Finding the share of Ta replaced by W that gives TaC (rock salt) the right volume per atom

To settle which share of Ta replaced by W yields a volume per atom of 10.38 Å³ for TaC (rock salt), within 0.03 Å³, a series of PBEsol calculations was run in VASP 6.6.1. Runs are available at 0, 25, 50, 75 and 100 % and at no other settings.

The first run, at 100 %, gives 10.29 Å³. The search began at the edge of the range, where the result turned out too low. That narrowed the options to settings on one side only, and the following run, with 50 %, gives 10.61 Å³. On a linear estimate, the target lies at about 86 %. The nearest setting that can be used is 75 %, and it gives 10.44 Å³. In the end no setting hits the mark. The neighbouring settings 75 % and 100 % give results that bracket the target of 10.38 Å³, yet neither falls within the tolerance. The closer of the two is 75 %, at 10.44 Å³, and a straight line between the two results would reach the target at roughly 85 %.